Worked exercise: using PBEsol in SIESTA 5.4.2, determine the pressure for which the volume per atom of Au2S (Pn-3m) equals 24.19 Å³ to within 0.07 Å³. The calculations can be carried out only at the following settings: 0, 1.5, 3 and 6 GPa.

We begin at 6 GPa and obtain 22.75 Å³. Our value is too low at this stage. Since pressure lowers the volume per atom, the next setting to try is 3 GPa, and it gives 23.42 Å³. A linear estimate from the last two runs puts the target at roughly -0.4 GPa. The nearest setting we can use is 0 GPa, and there the result is 24.23 Å³. We are within the tolerance, so the search is complete.